The question addressed was at what biaxial strain in the (0001) plane the mean nearest-neighbour distance of Li2NbOsO6 (R3) would be 1.927 Å, with a tolerance of 0.002 Å. It was answered by a series of LDA calculations in Quantum ESPRESSO 7.5. No settings other than -2.4, -1.2, 0, +1.2 and +2.4 % could be used for the runs.

Starting at 0 %, the calculation gave a value of 1.934 Å. The current value was too high, and because stretching a crystal usually moves its atoms apart, the search turned to the side this implied. At -2.4 % the result was 1.920 Å.

A linear estimate from the last two runs placed the target near -1.2 %. The run was made at the closest available setting, -1.2 %, and gave 1.927 Å. This value satisfied the tolerance set for the target, and the search finished after three runs in total.